### Screening crystals that contain gold for a target mean nearest-neighbour distance

Which of these 13 crystals that contain gold has a mean nearest-neighbour distance of 2.56 Å, within 0.03 Å? I calculated the mean nearest-neighbour distance one candidate at a time with PBEsol in VASP. The mean atomic mass is already known for each candidate:

```
candidate     structure  mean atomic mass (u)
Ag5Au4Sn3          P3m1                140.28
LaAuO2         P6_3/mmc                 91.97
Sc2CdAuGe2         Pmm2                 90.76
Rb2Zr2Au2PN3       Fmm2                 82.03
Ag2AuPd2           Aea2                125.11
AuPO2              R-3m                 64.99
In2Au2Se3O3          C2                 90.85
ScAuO3             C2/c                 57.98
Rb2Au6P2IBr        P3m1                135.13
La2Al6AgAu         P4mm                 74.46
Cu2AuBi3          P-3m1                158.50
LaAu2Si2         I4/mmm                117.80
GdAuSb2          P4/nmm                149.44
```

Among crystals that contain gold, a higher mean atomic mass has mostly gone with a larger mean nearest-neighbour distance in earlier results, so the search uses that as a guide.

1. Candidate 1 is LaAuO2, with a mean nearest-neighbour distance of 2.10 Å.
2. Too low. Going to a higher mean atomic mass, I picked Rb2Au6P2IBr (135.13 u), which gives 2.58 Å.

So this crystal is the one, and no further candidates need checking.